Matching a wanted volume per atom within a set of crystals of two elements

In this section, 11 crystals of two elements were searched for one with a volume per atom of 13.5 Å³ to within 1.0 Å³. The runs were made one after another with PET-MAD-S 1.6+D3(BJ) in UPET.

Before the search, the mean atomic mass of every candidate was available. These values are listed in the table that follows.

```
candidate  structure  mean atomic mass (u)
CO2               C2                  14.7
CN              Pnnm                  13.0
ZrI4            P2/c                 119.8
Sb2S3           Pnma                  67.9
AgI        rock salt                 117.4
BaCl2      CdI2 type                  69.4
NiO2       CdI2 type                  30.2
As2S3           R-3m                  49.2
BSe            P-3m1                  44.9
Si3As4          P31c                  54.8
InSe        P6_3/mmc                  96.9
```

Earlier results for crystals of two elements had shown that those with a higher mean atomic mass mostly had a larger volume per atom, and this guided the choice.

For CO2, the first candidate, the volume per atom was 9.0 Å³. The value lay below the target. The next candidate therefore had a higher mean atomic mass: NiO2, with 30.2 u, which gave 9.9 Å³. By a linear estimate through the last two results, the target lay at a mean atomic mass of about 92.2 u. Of those not yet calculated, InSe, at 96.9 u, came closest. It gave 29.4 Å³. A straight line through the last two results put the target at a mean atomic mass of about 42.5 u. Of the candidates left, BSe came nearest, at 44.9 u, and it gave 15.7 Å³. The search concluded after four runs without identifying the crystal. The interval from 30.2 u to 44.9 u was where its mean atomic mass should have fallen, as judged from the results and the rule that had directed the search. None of the untried candidates had a value in that range. The closest value recorded was 15.7 Å³, belonging to BSe.